### Strain along [100] under uniaxial stress as a control on the volume per atom of Ga4Sb2AsP (Pm)

We ask at which strain along [100] under uniaxial stress the volume per atom of Ga4Sb2AsP (Pm) reaches 24.87 Å³, within 0.02 Å³, and answer with r2SCAN calculations in GPAW. Runs are available at -2.4, -1.2, 0, +1.2 and +2.4 % and at no other setting.

The search begins at 0 %, which gives 24.98 Å³.
The value so far is too high. Since stretching a crystal usually gives it more volume, the search moves to -2.4 %, which gives 24.75 Å³.
A straight line through the two latest points meets the target near -1.1 %. At -1.2 %, the closest available setting, we obtain 24.86 Å³.
That meets the target of 24.87 Å³ within the tolerance, and the search stops after three runs.